So for Al4NiCuIr2 (Cmmm), we're looking for the strain along [010] under uniaxial stress where the volume per atom comes out at 13.27 Å³, within 0.01 Å³. The runs are PBE, done in VASP 6.6.1. We can't pick any setting we like. We can run at -1.2, 0, +1.2 and +2.4 %, and only there.

Let's begin at +2.4 %. We get 13.31 Å³.

Our value is too high. Because stretching a crystal usually gives it more volume, the next step is +1.2 %. It gives 13.27 Å³. That is within the tolerance. We stop here.